Candidates among crystals that contain aluminium for a specified Debye temperature

This brief looks among 11 crystals that contain aluminium for one with a Debye temperature of 340.71 K, with a tolerance of 10.00 K. Runs use SevenNet-0+D3(BJ) in SevenNet, one candidate at a time. For each candidate, the mean nearest-neighbour distance is already known from earlier calculations:

| candidate | structure | mean nearest-neighbour distance (Å) |
|---|---|---|
| Al2SbAs | P-4m2 | 2.52 |
| Al3InO6 | R3 | 1.90 |
| Al4GaSb2P3 | R3m | 2.42 |
| Al2GaInO6 | Cm | 1.86 |
| Al2InSb3 | Imm2 | 2.69 |
| AlInO3 | Cm | 1.90 |
| AlGaBP3 | Pm | 2.14 |
| Y2AlGaO6 | R3 | 1.98 |
| Al2Ga2InP5 | Imm2 | 2.38 |
| AlGa3In2P6 | P3m1 | 2.39 |
| ScAlGa2O6 | R3 | 1.93 |

Among crystals that contain aluminium, a larger mean nearest-neighbour distance has mostly gone with a lower Debye temperature in earlier results. This guides which candidate I try next.

1. Starting with Al2InSb3, I obtain 186.15 K.
2. That is too low, so I turn to a crystal with a smaller mean nearest-neighbour distance: Al4GaSb2P3, at 2.42 Å. It gives 288.24 K.
3. Since the value falls short, I move to a smaller mean nearest-neighbour distance and choose Al2Ga2InP5 (2.38 Å). The result is 335.52 K.

This crystal meets the target, which ends the search after three runs.